In this part I wanted to find out at which pressure the lattice parameter c of LiGaCo2O4 (C2/m) reaches 4.997 Å, within 0.005 Å. To answer this I ran calculations with PET-OMAD-S in UPET. I could only run the calculations at 0, 4, 8 and 16 GPa.

The first calculation was at 0 GPa, and the result was 5.013 Å. Because pressure usually shortens the lattice parameters, and my value was too high, I tried 8 GPa next and obtained 4.986 Å. I drew a straight line through my last two results, which crosses the target near 4.7 GPa. The nearest setting available was 4 GPa, giving 5.000 Å. Since this lies within the tolerance, I took it as the final result and stopped.

All of the runs from this section are summarised below in the order they were made.

| pressure (GPa) | c (Å) |
|---|---|
| 0 | 5.013 |
| 8 | 4.986 |
| 4 | 5.000 |